## Search over pressure for the minimum direct gap of Rb2SnCl6 (Fm-3m)

Target: minimum direct gap of Rb2SnCl6 (Fm-3m) at 2.972 eV ± 0.007 eV. Variable: pressure. Method r2SCAN, program VASP 6.6.1. Runs are available only at 0, 0.5, 1, 1.5 and 2 GPa.

Initial setting 0 GPa, result 3.058 eV. Result of the first run is above the target. That run already sat at the limit of the range, so the search can only move one way. 1 GPa gives 2.974 eV. That meets the tolerance. No further runs needed.